Determination of the share of Ba replaced by Pb required for a target lattice parameter a in BaTe (rock salt)

The aim was to identify the share of Ba replaced by Pb at which BaTe (rock salt) has a lattice parameter a of 6.59 Å, within 0.03 Å. To this end, PBEsol calculations were carried out with Quantum ESPRESSO 7.5. No runs are possible at settings other than 0, 25, 50, 75 and 100 %.

The first calculation, performed at 0 %, yielded 6.95 Å. The first run sat at the edge of the available settings and exceeded the target. The search therefore moved inward to 50 %, where the result was 6.72 Å. A linear estimate based on the last two results places the target near 78 %. The closest available setting is 75 %, at which 6.58 Å was obtained. Agreement within the tolerance was thereby reached after three runs, and the search was ended.